Which of 13 crystals of space group P-4m2 that contain germanium has an entropy at 298 K of 20.9 J/(K·mol of atoms), within 0.6 J/(K·mol of atoms)? We calculate the entropy at 298 K with PBEsol in VASP 6.6.1, one candidate after another. The table below collects the mean nearest-neighbour distance of every candidate from earlier calculations.

| candidate | mean nearest-neighbour distance (Å) |
|---|---|
| SiGe2Sn | 2.4806 |
| Hf2Ni2GeSn | 2.5506 |
| Si2GeSn | 2.4684 |
| Hf2SiGeS2 | 2.5983 |
| Ti2NiPtGe2 | 2.4661 |
| Si5Ge3 | 2.3825 |
| GeSiC2 | 1.9148 |
| SiGe2Pb | 2.5075 |
| GeSnPb2 | 2.7970 |
| Si7Ge | 2.3600 |
| Ge3Sn | 2.5249 |
| Li2Al2SiGe | 2.5585 |
| SiGe3 | 2.4167 |

The choice follows a trend from earlier results for crystals of space group P-4m2 that contain germanium: where the mean nearest-neighbour distance is larger, the entropy at 298 K is mostly higher as well.

The search starts at Hf2Ni2GeSn, whose entropy at 298 K is 31.9 J/(K·mol of atoms).

This is too high, so we turn to a crystal with a smaller mean nearest-neighbour distance: Si7Ge, with 2.3600 Å, which gives 21.1 J/(K·mol of atoms).

This crystal meets the target of 20.9 J/(K·mol of atoms), and the search stops.